**Search over pressure for a target volume per atom of Sr2Hf2TeO5 (I422)**

At which pressure does the volume per atom of Sr2Hf2TeO5 (I422) reach 15.9 Å³, within 0.1 Å³? r2SCAN calculations in VASP answer this. The answer is limited to the computed settings, which are 0, 2, 4 and 6 GPa.

Starting at 0 GPa, the run gives 16.7 Å³. The value so far is too high. Since pressure lowers the volume per atom, the next run uses 4 GPa, which gives 16.1 Å³.

A straight line through the last two runs reaches the target at about 5.3 GPa. The nearest available setting, 6 GPa, gives 15.9 Å³. This value is close enough to 15.9 Å³, so no further runs are needed. Total: three runs.